I want to find the biaxial strain in the (0001) plane at which SiC (P6_3mc) has an in-plane stress of −6.41 GPa, within 1.00 GPa. For this, I run r2SCAN calculations in VASP. I can run the calculations only at the following settings: -2, -1, +1 and +2 %.

Run 1 is at −2 %. It gives −13.63 GPa.

The result so far is too low. Since more stretching needs more tensile stress, I move to +1 %, which gives 6.00 GPa.

Drawing a straight line through the last two runs puts the target at roughly −0.9 %. I take −1 %, the nearest available, and get −6.53 GPa.

That meets the target of −6.41 GPa within the tolerance, and the search ends after three runs.